Finding the biaxial strain in the (001) plane that gives PbTiO3 (P4mm) a wanted maximum zone-centre phonon frequency without LO shift

Using PBEsol in GPAW, the maximum zone-centre phonon frequency without LO shift of PbTiO3 (P4mm) is calculated at several values of the biaxial strain in the (001) plane until it comes to 621.1 cm⁻¹, within 3.0 cm⁻¹. Only the following settings can be run: 0, +0.75, +1.5 and +2.25 %.

A first calculation at 0 % gives 659.8 cm⁻¹. Next run: +0.75 %, which gives 637.8 cm⁻¹. It was chosen because the first run used a setting at one end of the range and gave too high a value, so all remaining candidates lie on one side.

A linear estimate through the two latest runs points to about +1.32 %. Taking the nearest setting, +1.5 %, we obtain 621.3 cm⁻¹. The result falls within the tolerance. No further runs are needed.